The runs below search 10 crystals of three elements for one with a volume per atom of 10.1 Å³, within 0.4 Å³. Candidates are taken in turn, and each is calculated with PET-OMat-S in UPET.

For every candidate, the mean atomic mass is known in advance and is listed in the following table.

```
candidate  structure  mean atomic mass (u)
Al4SbP3        P-43m                 40.33
LaCrGe3     P6_3/mmc                 81.76
TiVO4         P2_1/c                 27.13
CrCoO3           R3c                 31.79
Sc3Al2N5        R-3m                 25.89
Al2Ga3N5         R3m                 33.32
VGaO4           C2/m                 30.78
LuAl3N4         P3m1                 38.99
Y3ScRh4        Im-3m                 90.41
MnCoSi      P6_3/mmc                 47.32
```

For crystals of three elements, earlier results show that the mean atomic mass and the volume per atom mostly rise together, with a higher mean atomic mass usually meaning a larger volume per atom. This pattern guided which candidates were tried.

The search starts with MnCoSi, whose volume per atom comes out at 11.3 Å³. To bring the value down, the search turns to Al4SbP3, which has a lower mean atomic mass of 40.33 u. Its result is 23.0 Å³. Contrary to the rule of thumb, Al4SbP3 took the value further from the target. The mean atomic mass evidently does not decide the outcome by itself, and the search goes on. Being above the target, this calls for a lower mean atomic mass. The next candidate is therefore Sc3Al2N5, whose mean atomic mass of 25.89 u leads to 10.3 Å³. With this the search ended, since this crystal meets the target of 10.1 Å³, after three runs in total.